To settle which biaxial strain in the (001) plane yields a density of 7.71 g/cm³ for Ti3Bi4O12 (C2/m), within 0.01 g/cm³, a series of PET-OMat-S calculations was run in UPET. Runs are available at -0.8, 0, +0.8 and +1.6 % and at no other settings.

The search begins at +1.6 %, where the result is 7.47 g/cm³. It is known that stretching a crystal usually lowers its density. Since the value found so far is too low, the search shifts accordingly to 0 %, where the result is 7.63 g/cm³. A linear estimate from the last two runs points to roughly -0.80 %, so the next run uses the nearest available setting, -0.8 %, and yields 7.70 g/cm³. With 7.70 g/cm³ at -0.8 %, the target is met, and the search ends after three runs.